The question is which of 13 crystals of space group R3 that contain sulfur has a bulk modulus of 75.94 GPa, within 2.00 GPa. I calculated the bulk modulus one candidate at a time with MACE-MPA-0 in MACE. For each candidate, the formation energy is known from earlier calculations and is shown below.

```
candidate,formation energy (eV/atom)
Zr4TeS3O4,-2.39
GaIn3S6,-0.50
MgHgSi2S6,-0.52
Li2TaOsS6,-0.60
ScAl2InS6,-1.07
LiCuBi2S6,-0.19
Pd4Se5S3,-0.23
ScAl2GaS6,-1.06
InSnPS6,-0.16
ZnCd5Se4S2,-0.65
MnSnS3,-0.44
Al3GaS6,-0.87
Al2In2S3O3,-1.34
```

In earlier results for crystals of space group R3 that contain sulfur, the ones with a higher formation energy mostly had a lower bulk modulus, which is what I used here.

First I calculated Pd4Se5S3 and got 69.88 GPa. To bring the value up, GaIn3S6 is chosen for its lower formation energy (-0.50 eV/atom). Result: 76.65 GPa. So this is the crystal I was looking for.